Finding which of the carbon-doped crystals that contain nitrogen reach a wanted substitution energy

Among 11 carbon-doped crystals that contain nitrogen, a crystal with a substitution energy of 1.8 eV is sought, with a tolerance of 0.1 eV. Each candidate is calculated in turn, using PBEsol in the unnamed code.

The change in volume per atom of each candidate is known from earlier calculations. The following table lists these values.

| candidate | crystal structure | defect | change in volume (%) |
|---|---|---|---|
| Al2GaIn3N6 | Cm | C-doped, cell of 48 atoms | 0.40 |
| HfTi7N4 | Amm2 | C-doped, cell of 24 atoms | 0.76 |
| Ti2BrN | P-6m2 | C-doped, −1% biaxial strain in the (0001) plane, cell of 36 atoms | 0.12 |
| TaNbN2 | P-6m2 | C-doped, cell of 48 atoms | 0.14 |
| YSc3InN5 | I4mm | C-doped, cell of 50 atoms | 0.47 |
| Ga2AsN | R3m | C-doped, cell of 28 atoms | −0.58 |
| TaNbAl2N4O2 | P1 | C-doped, cell of 30 atoms | 1.14 |
| AlIn5N6 | P3m1 | C-doped, cell of 36 atoms | 0.38 |
| V3GeN | Cmcm | C-doped, cell of 30 atoms | 0.24 |
| Ga3AlN4 | P3m1 | C-doped, cell of 32 atoms | 0.67 |
| ZrHfN | Pmn2_1 | C-doped, cell of 24 atoms | 0.83 |

Within carbon-doped crystals that contain nitrogen, earlier results show a trend. Those whose change in volume per atom is larger mostly have a substitution energy that is higher. This trend guides which candidate is taken next.

1. The first candidate, C-doped YSc3InN5, gives 4.2 eV.
2. The result is above the target. The next candidate, C-doped Ti2BrN, has a smaller change in volume per atom of 0.12 % and gives 1.8 eV.

This crystal is therefore the one that was sought.